# Uniaxial stress of Na2O (antifluorite) as a function of strain along [111] under uniaxial stress

The strain along [111] under uniaxial stress at which the uniaxial stress of Na2O (antifluorite) comes to -1.6 GPa, within 0.1 GPa, is sought. Calculations were performed with PBE in VASP. No settings other than -2.4, -1.2, +1.2 and +2.4 % were considered in the calculations.

The first run, at -1.2 %, gives -0.8 GPa. The next run used -2.4 %, which gave -1.6 GPa. This setting was chosen on the side indicated by physics, since more stretching needs more tensile stress and the preceding value was too high. The target -1.6 GPa is thereby reached within the tolerance, and no further runs were made.